Search over pressure for a chosen band gap of KMg4As2P (P4/mmm)

I search for the pressure that gives KMg4As2P (P4/mmm) a band gap of 1.071 eV (tolerance 0.010 eV), calculating with LDA in SIESTA. I did not relax the structures with the method used for these numbers. They were relaxed with HSE06 first. I can only run the calculations at 0, 1, 2, 3 and 4 GPa.

I start at 0 GPa, which gives 1.233 eV. Result of the first run too high, and that run used the extreme setting at its end of the range. So I can only move one way. 2 GPa gives 1.073 eV. This is close enough to 1.071 eV, and the search ends.